To see where the maximum atomic spin moment of Sr2FeCuSO3 (P4/nmm) comes to 4.042 μB within 0.002 μB, I varied the thickness of a film with (100) faces and calculated each case with HSE06 in the unnamed plane-wave code. I should mention that the geometries were relaxed beforehand with r2SCAN. Runs are possible only at 3.8, 5.8, 7.7 and 9.6 Å.

At 9.6 Å, the first result was 4.053 μB.

The value from my first run was too high, and that run had used the last setting available in that direction. That left one side only, so I tried 5.8 Å and got 4.043 μB.

This is close enough to 4.042 μB, and the search ended with that run.